The task is to find the share of Mo replaced by Hf that brings the density of WMo3Se8 (Pmm2) to 8.114 g/cm³. A deviation of up to 0.020 g/cm³ is accepted. We use PBE+D3(BJ) in GPAW 26.7.0. The available settings are 0, 33.3, 66.7 and 100 %. No others can be used.

The search begins at 100 %, with a result of 8.169 g/cm³.
The search started from an extreme setting. That run gave a value that was too high. All remaining settings therefore lie on one side. The next choice was 33.3 %, which gave 7.968 g/cm³.
By a linear estimate from the last two runs, the target lies near 82 %. The closest setting is 66.7 %. Its result is 8.108 g/cm³.
This matches the target within the tolerance, so the search ends after three runs.

The following table gives every run, in the order of calculation.

\begin{tabular}{lr}
\hline
share replaced (\%) & density (g/cm³) \\
\hline
100 & 8.169 \\
33.3 & 7.968 \\
66.7 & 8.108 \\
\hline
\end{tabular}